Finding the share of Ge replaced by Sn at which SiGe3O8 (Pmmm) reaches a target lattice parameter c

This search targets a lattice parameter c of 6.6994 Å (within 0.0200 Å) for SiGe3O8 (Pmmm) by varying the share of Ge replaced by Sn. All runs use PBE in VASP. Only the settings 0, 33.3, 66.7 and 100 % could be computed, so the answer has to be chosen from among them.

I start at 66.7 % and obtain 6.5788 Å.
This is too low, and a single run does not show which direction to take, so I run a second calculation at 0 %. It gives 6.2798 Å.
Following a straight line through the last two runs, the target should lie near 94 %. The nearest available setting, 100 %, gives 6.7076 Å.
This matches the target of 6.6994 Å within the tolerance, so I stopped the search after three runs.